The task is to find the strain along [110] under uniaxial stress at which the volume per atom of LaTa2AgO7 (I-4m2) reaches 14.46 Å³, within 0.01 Å³. Calculations with PBEsol in the unnamed code answer it. Only -3, -2, -1 and 0 % can be used. Other settings are not available for runs.

The first run is at -3 %. It gives 14.38 Å³. So far the result is too low. Since stretching a crystal usually gives it more volume, the search moves to -1 %. That run gives 14.46 Å³. The result meets the target of 14.46 Å³ within the tolerance. The search stops after two runs.